This section determines, by MACE-MPA-0 calculations in MACE 0.3.16, the biaxial strain in the (001) plane that brings the in-plane stress of VNiPt (Pmmm) to 6.31 GPa with a tolerance of 1.00 GPa. Runs may be carried out at -3, -1.5, +1.5 and +3 %, and at no other settings.

At +3 %, the starting point, the result is 11.86 GPa.

It is known that more stretching needs more tensile stress. With the present value too high, the search therefore moves to +1.5 %, which returns 6.47 GPa. With this the target of 6.31 GPa is met to within tolerance, and no further runs are needed.